For Th2CeO6 (Immm), the minimum direct gap should come to 3.01 eV, within 0.01 eV. Calculations with r2SCANh in the unnamed code determine the strain along [001] under uniaxial stress needed. The structures used here had first been relaxed with r2SCAN. Calculations are available only at the following settings: -1.6, -0.8, 0, +0.8 and +1.6 %.

The first run, at 0 %, gives 3.07 eV. This is too high, and one run does not show which way to go. A second run at +0.8 % gives 3.04 eV.

Drawing a straight line through the last two results puts the target near +1.60 %. At the nearest setting, +1.6 %, the result is 3.02 eV. The search is complete, since the result now meets the target of 3.01 eV within the tolerance. It used three runs.

Each run mentioned so far appears in the table below, listed in the order of calculation.

```
strain (%)  minimum direct gap (eV)
0                              3.07
0.8                            3.04
1.6                            3.02
```